**Finding the strain along [001] under uniaxial stress at which Fe2Ni3Pt3 (P4mm) reaches a chosen mean nearest-neighbour distance**

We want to know the strain along [001] under uniaxial stress for which the mean nearest-neighbour distance of Fe2Ni3Pt3 (P4mm) comes to 2.498 Å within 0.001 Å. Calculations with EAM, carried out in LAMMPS, will tell us. The set of possible settings is fixed: runs can be made at -2, -1, 0, +1 and +2 %, but not at any other value.

The first calculation, at 0 %, yields 2.486 Å. Our current result is too low, and we know that stretching a crystal usually moves its atoms apart. This tells us which side of the range to search, and the next run, with +2 %, gives 2.498 Å. This result is within the tolerance, which completes the search.